## Finding a set Debye temperature among crystals of the Cu3Au type that contain platinum

Question: which of 13 crystals of the Cu3Au type that contain platinum has a Debye temperature of 274.4 K, within 8.0 K? The Debye temperature is calculated with PET-OMAD-S in UPET, one candidate at a time. Volume per atom for each candidate, from earlier calculations:

| candidate | volume per atom (Å³) |
|---|---|
| PdPt3 | 14.834 |
| LuPt3 | 16.407 |
| CuPt3 | 14.153 |
| LiPt3 | 13.981 |
| Cu3Pt | 12.320 |
| ScPt3 | 15.412 |
| PtRh3 | 13.835 |
| Pt3Pb | 16.846 |
| Ag3Pt | 16.065 |
| PtIr3 | 14.252 |
| InPt3 | 15.897 |
| ZnPt3 | 14.519 |
| AuPt3 | 15.463 |

For crystals of the Cu3Au type that contain platinum, earlier results indicate that the Debye temperature is mostly lower where the volume per atom is larger. The search uses this to decide which candidate to try.

The search starts with Ag3Pt. The result is 238.3 K. Too low, so the search moves to a smaller volume per atom. AuPt3 has 15.463 Å³ and gives 187.3 K. AuPt3 goes against the rule of thumb. Its result is further from the target. The volume per atom alone does not decide. The search continues. To raise the result, we choose CuPt3, whose volume per atom of 14.153 Å³ is smaller. The calculation gives 273.3 K. That matches 274.4 K. Search done after three runs.